We look among 14 crystals that contain gallium for one with a volume per atom of 26.4 Å³, within 0.4 Å³. The volume per atom is calculated with r2SCAN+D3(BJ) in VASP 6.6.1, one candidate after another.

The table below gives the mean atomic mass of each candidate, which is known beforehand.

| candidate | structure | mean atomic mass (u) |
|---|---|---|
| Ga2In2AsP3 | Pm | 67.12 |
| GaHgSeS | P-6m2 | 95.34 |
| Ga4PN3 | P-6m2 | 43.99 |
| GaTlS2 | P3m1 | 84.56 |
| GaBAsP | R3m | 46.61 |
| GaInAs2 | P3m1 | 83.60 |
| Al5Ga3Te3Se3S2 | Pm | 64.24 |
| Ga4Au4Se7S | P3m1 | 103.23 |
| Na2Ga2TeSe3 | P3m1 | 68.74 |
| GaIn5Se6 | Cm | 93.14 |
| Al2Ga2Se3S | P3m1 | 57.80 |
| GaInSeS | P-6m2 | 73.89 |
| AlGaIn2As4 | Pmm2 | 78.25 |
| Ga2SeS | P-6m2 | 62.62 |

Among crystals that contain gallium, a higher mean atomic mass mostly goes with a larger volume per atom, as earlier results show. This tells us which candidates to try first.

Starting with AlGaIn2As4, we obtain a volume per atom of 25.1 Å³.

Since the value is too low, we choose GaTlS2, which has a higher mean atomic mass of 84.56 u. The calculation yields 24.1 Å³.

For GaTlS2 the value has moved the wrong way, although the mean atomic mass suggested otherwise. This is a reminder that the mean atomic mass is only a rough guide, and the search continues. To raise the value, the next candidate is GaHgSeS, with a higher mean atomic mass, namely 95.34 u. Its result is 26.6 Å³.

GaHgSeS meets the target with 26.6 Å³, after three runs.